One at a time, 14 crystals that contain sulfur are calculated with rev-vdW-DF2 in VASP until one reaches a shear modulus of 14.75 GPa, within 0.90 GPa.

From earlier calculations, the candidates have the following volumes per atom:

| candidate | volume per atom (Å³) |
|---|---|
| HfSeS (P3m1) | 23.4 |
| PtS2 (CdI2 type) | 18.1 |
| TiTaS4 (P-3m1) | 18.9 |
| Ge2SeS (Pmn2_1) | 22.2 |
| Mg2Ga2Te2S3 (P-3m1) | 24.1 |
| GaInS2 (Cm) | 22.2 |
| WMo3S8 (P-6m2) | 17.9 |
| GeSnTeS (R3m) | 26.3 |
| WS2 (Pa-3) | 17.1 |
| InS (R-3m) | 26.7 |
| Fe2SeS (P4mm) | 17.0 |
| SiGeS4 (I4_1/a) | 21.5 |
| ZrSeS (P-3m1) | 23.8 |
| ReSeS (R3m) | 18.7 |

The choice draws on earlier results for crystals that contain sulfur: there, a larger volume per atom usually comes with a lower shear modulus.

For WMo3S8, the first candidate, the shear modulus comes out as 41.39 GPa. Too high, so the search moves to a larger volume per atom and takes GeSnTeS (26.3 Å³), which yields 24.53 GPa. Since the result lies above the target, InS comes next, with a larger volume per atom of 26.7 Å³. Its value is 15.03 GPa. This crystal is the one sought, and the search ends.